## Nb2O5 (C2/m): biaxial strain in the (010) plane required for a given volume per atom

Task: find the biaxial strain in the (010) plane at which the volume per atom of Nb2O5 (C2/m) reaches 13.6 Å³, within 0.1 Å³. Calculations use r2SCAN in VASP. Only -2, -1, 0, +1 and +2 % are available as settings for the runs.

Run 1 at 0 %: 14.0 Å³. Status: the value is too high. It is known that stretching a crystal usually gives it more volume. Setting -1 % lies on the side this indicates, and its result is 13.8 Å³. A straight line through the last two runs reaches the target at about -2.0 %. The nearest available setting, -2 %, gives 13.6 Å³. This agrees with the target within tolerance, which ends the search.